### Matching a desired band gap across crystals of three elements

Among 10 crystals of three elements, we searched for one with a band gap of 2.34 eV, within 0.20 eV, calculating one candidate at a time with VASP at the HSE06 level. The crystal structures used in these calculations had previously been relaxed at the PBE level.

The previously known mean atomic masses of the candidates are collected in the following table.

```
candidate         structure  mean atomic mass (u)
AlInO3                 R-3c                 37.96
TiSi5C6                P3m1                 21.70
RbTaO3                  R3m                 62.88
Pb4Te3Se               R-3m                161.32
Lu2Si2O7               C2/m                 47.10
Hg7Te5Se2               R3m                157.15
HfPtGe         half-Heusler                148.73
In2SbN                P-4m2                 91.35
CsPbBr3    cubic perovskite                115.96
PbAs2S4                Pnma                 69.33
```

Earlier results for crystals of three elements show that those with a higher mean atomic mass mostly have a smaller band gap. This guides the choice among the candidates.

1. For the first candidate, Pb4Te3Se, the calculation gives 1.14 eV.
2. As the result is too low, CsPbBr3 was taken next because of its lower mean atomic mass, 115.96 u, and it gives 2.41 eV.

This crystal is therefore the one that was looked for, and the search ends after two runs.